A search was made for the shear strain between [001] and [010] at which the mean nearest-neighbour distance of TaCoCu (Cmcm) equals 2.4657 Å to within 0.0010 Å, using PBEsol as implemented in VASP. Calculations are available only at 0, +1.5, +3 and +4.5 %, so the search is confined to these settings.

A first run at 0 % produces 2.4859 Å.

With the first run placed at one end of the range of settings and its result too high, the remaining candidates all lay on one side, and the following run, at +1.5 %, gave 2.4798 Å.

Drawing a straight line through the last two points suggests a setting of about +5.0 %. The calculation at +4.5 %, the nearest possible value, gives 2.4654 Å.

That result falls within the tolerance, which brought the search to an end.